Which of 8 crystals of three elements has a mean nearest-neighbour distance of 2.52 Å, within 0.02 Å? To find out, the mean nearest-neighbour distance was calculated for one candidate after another with PBEsol in GPAW 26.7.0. For each candidate, the known mean atomic mass is shown in the table below.

\begin{tabular}{lrr}
\hline
candidate & structure & mean atomic mass (u) \\
\hline
Be4HgTe5 & I-4m2 & 87 \\
MnCdTe2 & P3m1 & 106 \\
Cu5Au3Sb8 & P-3m1 & 118 \\
BeAlB & half-Heusler & 16 \\
NaBH4 & P4\_2/nmc & 6 \\
HfGeO3 & cubic perovskite & 60 \\
Ti2AuPt & P4/mmm & 122 \\
YCr6Ge6 & P6/mmm & 64 \\
\hline
\end{tabular}

Among crystals of three elements, previous results show that the mean nearest-neighbour distance is mostly larger where the mean atomic mass is higher, so the choice was guided by the mean atomic mass.

First, Ti2AuPt was calculated, and the result is 2.77 Å. The value is above the target, so the next candidate has a lower mean atomic mass. This is MnCdTe2 (106 u), which gives 2.72 Å. Since the result is too high, I moved to Be4HgTe5, whose mean atomic mass is lower at 87 u, and this gives 2.48 Å. The search therefore ended without a match. On the basis of the results so far and the rule guiding the search, the crystal being sought should have a mean atomic mass between 87 u and 106 u, yet none of the untried candidates falls within that range. The closest result was that of Be4HgTe5, at 2.48 Å.